At which pressure does Zn4TeS3 (Cm) have a mean nearest-neighbour distance of 2.326 Å, within 0.004 Å? The calculations below, done with MACE-MPA-0 in MACE, answer this. We can only run the calculations at 0, 2, 4, 6 and 8 GPa.

The first run, at 4 GPa, gives 2.359 Å.

The value so far is too high. Since pressure usually brings the atoms closer together, the next run was 6 GPa, which gave 2.341 Å.

A straight line through the last two runs reaches the target at about 7.7 GPa. The nearest available setting is 8 GPa, which gives 2.325 Å.

This meets the target of 2.326 Å within the tolerance, and the search stops after three runs.